The question now is which of 11 crystals that contain palladium has a longitudinal speed of sound of 4.8 km/s, to within 0.1 km/s. I calculate the longitudinal speed of sound with PBE in Quantum ESPRESSO, one candidate at a time.

From earlier calculations I already know the volume per atom of each candidate:

```json
[
  {"candidate": "AuPdSn (I4/mmm)", "volume per atom (Å³)": 19.517},
  {"candidate": "Au3Pd (Cu3Au type)", "volume per atom (Å³)": 17.224},
  {"candidate": "CaPdBr6 (R-3)", "volume per atom (Å³)": 29.982},
  {"candidate": "AuPd3 (Cu3Au type)", "volume per atom (Å³)": 15.965},
  {"candidate": "NiPd3 (Cu3Au type)", "volume per atom (Å³)": 14.367},
  {"candidate": "CuPd3 (Cu3Au type)", "volume per atom (Å³)": 14.565},
  {"candidate": "PdPt (P4/mmm)", "volume per atom (Å³)": 15.389},
  {"candidate": "MnFePd6 (Fm-3m)", "volume per atom (Å³)": 14.892},
  {"candidate": "PdPt3 (Cu3Au type)", "volume per atom (Å³)": 15.473},
  {"candidate": "Be5Pd (F-43m)", "volume per atom (Å³)": 8.929},
  {"candidate": "BePd (CsCl type)", "volume per atom (Å³)": 11.337}
]
```

Earlier results for crystals that contain palladium show that those with a larger volume per atom mostly have a lower longitudinal speed of sound. I use this to guide my choice.

1. To begin, I calculate Be5Pd and obtain a longitudinal speed of sound of 8.3 km/s.
2. Too high, then. I move to AuPdSn, whose volume per atom is larger at 19.517 Å³, and get 3.4 km/s.
3. From a linear estimate based on the last two results, the target should lie near a volume per atom of 16.492 Å³. The closest remaining candidate is AuPd3 (15.965 Å³). It gives 4.1 km/s.
4. A straight line through the last two results puts the target at a volume per atom of about 12.413 Å³. Of the crystals left, BePd comes nearest, at 11.337 Å³, and it gives 5.6 km/s.
5. Drawing a straight line through the two latest points, I expect the target at a volume per atom of about 13.805 Å³. I take NiPd3, at 14.367 Å³, the nearest one left, and obtain 4.8 km/s.

This is close enough to the target of 4.8 km/s, so I stop here with this crystal after five runs.